Among 10 crystals of space group Fm-3m, the target is a mean nearest-neighbour distance of 2.7279 Å to within 0.0500 Å. Calculations use PBE in GPAW 26.7.0 and treat one candidate at a time. The mean atomic mass of each candidate is known in advance:

```
candidate   mean atomic mass (u)
Sr2TiSnO6                  43.78
Sr2TaInO6                  56.70
ZrNiF6                     32.99
ScTaPb2Se6                111.41
Cs3PBr6                    90.91
Rb2InAuI6                 124.41
CsTlI3                    143.60
SrPb2TeO6                  72.56
RbKMn2F6                   34.84
Na2ZnHgH6                  31.80
```

Within crystals of space group Fm-3m, earlier results link a higher mean atomic mass to a larger mean nearest-neighbour distance in most cases. Candidates are chosen with this in mind.

First, RbKMn2F6 is calculated. Its mean nearest-neighbour distance is 2.3219 Å. Too low. Next is SrPb2TeO6, whose mean atomic mass is higher at 72.56 u. Result: 2.1938 Å. The result for SrPb2TeO6 moved away from the target, against the rule of thumb, so the mean atomic mass is not all that counts. The search continues. To bring the value up, ScTaPb2Se6 is chosen for its higher mean atomic mass of 111.41 u. It yields 2.7595 Å. This crystal fits the requirement within the tolerance, which completes the search after three runs.